## Finding the shear strain ε_xy that gives HfO2 (fluorite) a wanted energy above the undeformed crystal

Using PBE in the unnamed code, the energy above the undeformed crystal of HfO2 (fluorite) is calculated at several values of the shear strain ε_xy until it comes to 3.6 meV/atom, within 0.2 meV/atom. Only the following settings can be run: +0.29, +0.57, +0.86, +1.14, +1.43, +1.71 and +2 %.

At +0.86 % the result is 0.7 meV/atom. Current value: too low. Because the energy rises as the crystal is deformed further, the search moves toward +1.14 %. Result: 1.2 meV/atom. The value came closer but is still short of the target, so we continue to +1.43 % and get 1.8 meV/atom. The last step went the right way but not far enough, so the next run is at +1.71 %, further on. It gives 2.6 meV/atom. The change went the right way, so we go on to +2 %. The result is 3.6 meV/atom. This is within the tolerance, so the search stops here.